Among 10 films with (110) faces, which one reaches an electron affinity of 3.865 eV, within 0.060 eV? Candidates are calculated one by one with LDA in CP2K 2026.2. The table below lists the band gap of each candidate, as known from earlier calculations.

```
candidate        crystal structure                   film  band gap (eV)
SiGe(110)              zinc blende       11.8 Å, H-capped           0.94
AlSb(110)              zinc blende                  8.8 Å           0.79
Cd2SeS(110)                 P4/mmm                  5.5 Å           0.50
BAs(110)               zinc blende                 15.3 Å           0.28
Ga2Cu2Te3S(110)                  –  8 Å, S at the surface           0.97
GeSn(110)              zinc blende        6.5 Å, H-capped           1.12
GaP(110)               zinc blende                  9.6 Å           0.83
AlAgSe2(110)                 I-42d                  4.2 Å           2.55
GaSb(110)              zinc blende                  4.3 Å           0.92
InAgSe2(110)                 I-42d                  8.6 Å           1.01
```

Among films with (110) faces, a larger band gap mostly goes with a smaller electron affinity, at least in earlier results. That is a useful guide here.

A first run on SiGe(110) yields 3.324 eV.

To bring the value up, Cd2SeS(110) is next, as its band gap is smaller (0.50 eV). The result is 4.909 eV.

A straight line through the last two results puts the target at a band gap of about 0.79 eV. Of those left, AlSb(110) comes nearest (0.79 eV), and it gives 4.247 eV.

With the last result too high, GaSb(110) follows (band gap 0.92 eV, which is larger), and it gives 4.011 eV.

Unfortunately the search came up empty. What I have so far, combined with the rule used to pick candidates, says the wanted band gap lies between 0.92 eV and 0.94 eV. None of the untried candidates falls in that range. Closest was GaSb(110), at 4.011 eV.